Among 14 crystals of three elements, one with a density of 8.05 g/cm³, within 0.20 g/cm³, was sought. Candidates were calculated one after another with PBE, using Quantum ESPRESSO.

The mean atomic mass was already known for each candidate and is listed below.

```
candidate,structure,mean atomic mass (u)
RbLaO2,R-3m,64.1
Zn3HgTe4,P3m1,113.4
ScAlN2,Cm,25.0
TiFeSb4,I422,98.5
GaAl3N4,Pm-3m,25.8
Zn3HgO4,P3m1,57.6
AlIn2N3,P-3m1,49.8
Nb5CN4,I4/m,53.3
LaInPd,P-62m,120.0
ZrGeO4,P4/nbm,38.0
MnNi9Pt2,P4/mmm,81.1
Mn2CdTe3,P-6m2,100.8
Mg3SiO5,R3m,20.1
Zr6CN3,R3,60.1
```

The choice of candidates followed earlier results for crystals of three elements, in which a higher mean atomic mass mostly came with a higher density. The calculation for ZrGeO4, the starting candidate, gave 5.95 g/cm³. Since the value fell short of the target, the next candidate was RbLaO2, with a higher mean atomic mass of 64.1 u. Its result was 5.27 g/cm³. The value for RbLaO2 ran against the rule of thumb. The mean atomic mass was therefore not the only factor. To raise the value, Zn3HgTe4 was calculated next, its mean atomic mass being 113.4 u and thus higher. The result was 6.02 g/cm³. The value lay below the target, so LaInPd, with a higher mean atomic mass (120.0 u), followed. It gave 8.13 g/cm³. With this result the crystal sought was found, and no further candidates were calculated.